Task: among 10 crystals that contain gallium, find one with a formation energy of −0.202 eV/atom (tolerance 0.030 eV/atom). Method: vdW-DF-C09, in SIESTA 5.4.2, one candidate per run.

The volume per atom of each candidate is known from earlier calculations:

```
candidate           volume per atom (Å³)
GaSb (zinc blende)                 29.34
GaSb (R-3m)                        29.58
Ga2In2TeSe3 (Fmm2)                 26.29
GaB3SbN3 (Pmm2)                    17.65
GaAgO2 (R-3m)                      11.33
AlGa4P5 (R3m)                      20.72
GaBP2 (R3m)                        16.03
AlGa5N6 (Cm)                       11.44
GaIn3SbAs3 (Pm)                    29.01
GaSe (zinc blende)                 29.23
```

The choice is guided by earlier results for crystals that contain gallium, in which those with a larger volume per atom mostly also have a higher formation energy.

Run 1, GaSb (zinc blende): −0.115 eV/atom. Since the last result is too high, the next candidate has a smaller volume per atom: GaSe, at 29.23 Å³, giving −0.208 eV/atom. The result matches the target −0.202 eV/atom, so this is the crystal looked for. The search stops after two runs.